The question here is at which biaxial strain in the (001) plane the minimum direct gap of LiF (rock salt) reaches 8.777 eV, within 0.020 eV, and we answer it with LDA (VWN) calculations in FLEUR. The crystal structures were relaxed beforehand with PBEsol, and these calculations start from those structures. We're limited here, because the only settings available for a run are -1.6, -0.8, 0, +0.8 and +1.6 %.

Our opening run at 0 % yields 8.993 eV. That's above the target. Since one run can't tell us the direction, we add a run at +1.6 %, which gives 8.776 eV. This lands close enough to 8.777 eV, so we are done after two runs. Between the runs, an interpolation puts the exact value of 8.777 eV at about +1.593 %.